At what thickness of a film with (110) faces does the ionisation energy of KCl (rock salt) reach 6.051 eV, to within 0.006 eV? In this example we answer that question with r2SCAN calculations in the unnamed plane-wave code. Runs are possible at 6.8, 11.3, 15.8 and 20.3 Å, and at no other settings in between or beyond these.

We begin at 15.8 Å, which gives 6.068 eV. Too high, then. One run alone does not show the direction, so we also run at 6.8 Å, which gives 5.925 eV.

The target lies between the results at 6.8 Å and 15.8 Å, so we try 11.3 Å, which lies between them. It gives 6.052 eV. This lies within the tolerance, so the search is finished after three runs.

The runs discussed above are collected in the table below, in the order in which they were carried out.

<table>
<tr><th>thickness (Å)</th><th>ionisation energy (eV)</th></tr>
<tr><td>15.8</td><td>6.068</td></tr>
<tr><td>6.8</td><td>5.925</td></tr>
<tr><td>11.3</td><td>6.052</td></tr>
</table>